To pin down the strain along [111] under uniaxial stress at which Ba2YNbO6 (Fm-3m) had a density of 6.28 g/cm³, within 0.01 g/cm³, a series of PBEsol runs was made in the unnamed code. Only a fixed set of settings was available for the simulations: -4.5, -3, -1.5 and 0 %.

Starting at -3 %, the calculation returned 6.25 g/cm³. With the current value too low, the search drew on a basic fact: stretching a crystal usually lowers its density. Following it, the next run was made at -4.5 % and gave 6.28 g/cm³. That was close enough to 6.28 g/cm³, and the search ended after two runs.